For In2Ge2O7 (C2/m), we vary the pressure until the volume per atom matches 13.39 Å³ within 0.05 Å³. All runs use SevenNet-l3i5 in SevenNet. The available settings are limited to 0, 2.5, 5, 7.5 and 10 GPa.

At 10 GPa, the first calculation yields 12.56 Å³. The current value is too low. Since pressure lowers the volume per atom, the next run uses 7.5 GPa and gives 12.78 Å³. A linear estimate from the last two runs places the target near 0.6 GPa. We run the closest available setting, 0 GPa, and obtain 13.49 Å³. Since the results at 0 GPa and 7.5 GPa bracket the target, we calculate at 5 GPa in between and obtain 13.00 Å³. Between 0 GPa and 5 GPa, where the target lies, we try 2.5 GPa and obtain 13.24 Å³. None of the available settings gives a result within the tolerance. The results for the neighbours 0 GPa and 2.5 GPa enclose the target of 13.39 Å³, and 0 GPa lies nearest with 13.49 Å³. Interpolating linearly between them gives roughly 1.0 GPa for the target.

All runs from the procedure above appear in the following table in the order we carried them out.

```
pressure (GPa)  volume per atom (Å³)
10                             12.56
7.5                            12.78
0                              13.49
5                              13.00
2.5                            13.24
```